Aim: find the pressure at which the lattice parameter a of SnO2 (P3_221) reaches 5.2302 Å, within 0.0900 Å. Calculations with PBE in the unnamed code answer this. Calculations can be done at 0, 4, 8 and 16 GPa and at no other setting.

Run 1 is at 16 GPa. It gives 4.8005 Å.

The value so far is too low. Since pressure usually shortens the lattice parameters, the next setting is 4 GPa. It gives 5.0354 Å.

The last step went the right way, but not far enough. The next run is at 0 GPa. It gives 5.4817 Å.

Settings 0 GPa and 4 GPa are neighbours. Their results bracket 5.2302 Å, but neither lies within the tolerance. No setting in between is available. Best result: 4 GPa, with 5.0354 Å. Estimate from a straight line: about 2.3 GPa.